The question is at which pressure the density of Sn2CO2 (I-4m2) reaches 6.345 g/cm³, within 0.020 g/cm³. Calculations with PBEsol in CP2K 2026.2 answer it. Calculations are available only at 0, 1.5, 3 and 6 GPa, so the answer must be chosen from these settings.

The search begins at 0 GPa with a value of 6.242 g/cm³. Because pressure raises the density, a value that is too low calls for a move to 3 GPa. That setting gives 6.455 g/cm³. The last two points, joined by a straight line, meet the target at roughly 1.5 GPa. The closest available setting is 1.5 GPa, with a result of 6.356 g/cm³. The target of 6.345 g/cm³ is thereby reached within the tolerance, after three runs in total.